### The pressure at which ZrTi2VSi4 (Pmmm) reaches the wanted density

To find the pressure that gives ZrTi2VSi4 (Pmmm) a density of 4.97 g/cm³ (within 0.03 g/cm³), I ran SIESTA with PBEsol at several settings. We can only run it at 0, 5, 10 and 20 GPa.

At 20 GPa, the result was 5.54 g/cm³. We are too high at this point. It is known that pressure raises the density. That points to 5 GPa, which gives 5.12 g/cm³.

Drawing a straight line through the last two points gives about -0.4 GPa. The closest I could run was 0 GPa, which gave 4.95 g/cm³. This lies within the tolerance of the target. The search took three runs.